For NaLi2F3 (Immm), the pressure is sought at which the band gap equals 8.81 eV, within 0.03 eV. Calculations with r2SCAN, carried out in GPAW, provide the answer. All structures used here were first relaxed with PBEsol. Only the settings 0, 1.5, 3, 4.5 and 6 GPa are accessible to calculation.

The search begins at 4.5 GPa, where the value obtained is 8.98 eV.

As the result is too high and its dependence on the setting is not yet known, a second run is carried out at 6 GPa. The value obtained is 9.11 eV.

On a linear estimate from the preceding two runs, the target should be met near 2.5 GPa. The next run is at 3 GPa, the nearest setting available, and gives 8.83 eV.

The deviation from the target is within the tolerance, and the search ends here.